This section determines the strain along [0001] under uniaxial stress that brings the mean nearest-neighbour distance of YCo5 (P6/mmm) to 2.489 Å within 0.001 Å. The calculations use SevenNet-0 in SevenNet. The calculations cover only the settings -2.25, -1.5, -0.75 and 0 %.

A first calculation at 0 % returns 2.502 Å. The value so far is too high. Since stretching a crystal usually moves its atoms apart, the next run moves to -1.5 %, which gives 2.489 Å. The result is close enough to the target of 2.489 Å, so no further run is needed.